I wanted to find out which of 10 point defects in crystals that contain phosphorus had a change in volume per atom of 2.123 %, within 0.100 %. The candidates were calculated one at a time with PBE in VASP 6.6.1. The following table gives the distance to the site's neighbours of the candidates, which had been calculated earlier.

| candidate | crystal structure | defect | mean distance to neighbours (Å) |
|---|---|---|---|
| ZnSnAsP | Pmm2 | 12.5% Si | 2.4906 |
| AlGa3Sb3P | Cm | 8.33% Ge | 2.6661 |
| Al3Ga3AsP5 | Cm | Sn-doped, cell of 24 atoms | 2.5776 |
| Al3Ga3PN5 | P3m1 | Cd-doped, cell of 36 atoms | 2.2379 |
| Ga3As2P | P3m1 | C-doped, cell of 24 atoms | 2.0741 |
| BaPtP | P2_13 | S-doped, cell of 24 atoms | 2.5341 |
| GaP | I-4m2 | Si-doped, +1.2% biaxial strain in the (001) plane, cell of 32 atoms | 2.3109 |
| GaInP2 | R3m | 14.3% Zn | 2.4237 |
| In4SbP2N | P-4m2 | Ge-doped, cell of 32 atoms | 2.5902 |
| InP | zinc blende | Se-doped, cell of 32 atoms | 2.7612 |

The choice was guided by earlier results for point defects in crystals that contain phosphorus, in which a larger distance to the site's neighbours was mostly found together with a larger change in volume per atom.

1. For the first candidate, C-doped Ga3As2P, the change in volume per atom was −4.028 %.
2. Because the result was too low, the search turned to a larger distance to the site's neighbours. Se-doped InP, with a distance to the site's neighbours of 2.7612 Å, gave 2.075 %.

Since this was close enough to 2.123 %, this crystal was the one looked for and the search ended after two runs.